Targeting a specified mean nearest-neighbour distance in SnSiO4 (Cmmm) through control of biaxial strain in the (001) plane

At what biaxial strain in the (001) plane does SnSiO4 (Cmmm) attain a mean nearest-neighbour distance of 1.808 Å, to within 0.001 Å? Calculations with r2SCAN in the unnamed code are used to answer this. Calculations are available only at the following settings: -3, -2, -1 and 0 %.

Starting at 0 %, one obtains 1.833 Å. So far the value is too high. It is known that stretching a crystal usually moves its atoms apart. The search therefore moves to -1 %, and the result is 1.825 Å. A linear estimate from the last two runs places the target near -3.1 %. The closest setting available is -3 %, which yields 1.808 Å. This is within the tolerance around the target, and no further runs are needed. The search required three runs in total.